Screening point defects in crystals that contain germanium for a chosen value of the substitution energy

Here the search runs over 14 point defects in crystals that contain germanium, seeking a substitution energy of 1.03 eV within 0.05 eV. We compute one candidate at a time, with MACE-MPA-0 in MACE 0.3.16.

The change in volume per atom of each candidate is known from earlier calculations and is listed below.

| candidate | crystal structure | defect | change in volume (%) |
|---|---|---|---|
| Si2Ge3Sn | Cm | Al-doped, cell of 24 atoms | -1.62 |
| Si5Ge6Sn | C2 | Ga-doped, cell of 48 atoms | -0.79 |
| Si3Ge | R-3m | Sb-doped, cell of 32 atoms | 1.29 |
| Si5Ge2C | I-4 | Mg-doped, cell of 32 atoms | 1.78 |
| SiGe5 | C2/m | Ga-doped, cell of 24 atoms | 0.14 |
| Zn2GeSnO6 | R3 | Ga-doped, cell of 40 atoms | 0.50 |
| Ru2SiGe | P2_1 | Co-doped, cell of 32 atoms | -1.04 |
| Ge7Sn | Cm | As-doped, cell of 32 atoms | -1.36 |
| GeSn | R-3m | Sb-doped, cell of 28 atoms | 0.09 |
| SiGe6 | Cm | Ga-doped, cell of 28 atoms | 0.04 |
| Cr3Ge2 | P-6m2 | Ga-doped, cell of 30 atoms | 0.56 |
| Fe2CoGe | F-43m | Al-doped, cell of 32 atoms | -0.10 |
| Ni2Ge | P6_3/mmc | Co-doped, cell of 36 atoms | -0.18 |
| Hf2SiGeO8 | I-4 | In-doped, cell of 24 atoms | 2.63 |

Earlier results for point defects in crystals that contain germanium show that those with a larger change in volume per atom mostly have a higher substitution energy. This guides the choice of the next candidate.

1. The first candidate is Al-doped Si2Ge3Sn, with a substitution energy of -0.18 eV.
2. The result lies below the target. We therefore move to Co-doped Ru2SiGe, with a larger change in volume per atom of -1.04 %, and obtain 0.28 eV.
3. From a straight line through the last two results, the target should lie at a change in volume per atom of about -0.09 %. Among the remaining crystals, Al-doped Fe2CoGe is closest with -0.10 %. Its result is -0.70 eV.
4. Contrary to the rule of thumb, Al-doped Fe2CoGe takes us further from the target. The change in volume per atom is clearly not the only factor, and the search goes on. To bring the value up, we pick Ga-doped Zn2GeSnO6, whose change in volume per atom of 0.50 % is larger. This yields 0.14 eV.
5. The linear estimate from the last two results places the target near a change in volume per atom of 1.14 %. The closest remaining candidate is Sb-doped Si3Ge, at 1.29 %, which yields 0.56 eV.
6. A linear estimate based on the last two results suggests a change in volume per atom of about 2.17 %. We therefore calculate Mg-doped Si5Ge2C, whose change in volume per atom of 1.78 % is the nearest remaining, and find 1.06 eV.

So this crystal is the answer, matching 1.03 eV closely enough.